For FeNi6Pt (P4/mmm), the share of Ni replaced by Au was sought at which the lattice parameter c equals 7.0990 Å to within 0.0070 Å, using MACE with MACE-MPA-0. The runs are restricted to the settings 0, 4.17, 8.33 and 16.67 %.

The first run, at 0 %, gave 7.2339 Å.

The first run was made at the extreme end of the available settings, and its result was too high. Only settings on one side therefore remain, and 8.33 % was taken next. It gave 7.1398 Å.

This moved towards the target without reaching it. Continuing in the same direction, 16.67 % gave 7.1007 Å.

With this result inside the tolerance, the search was concluded after three runs.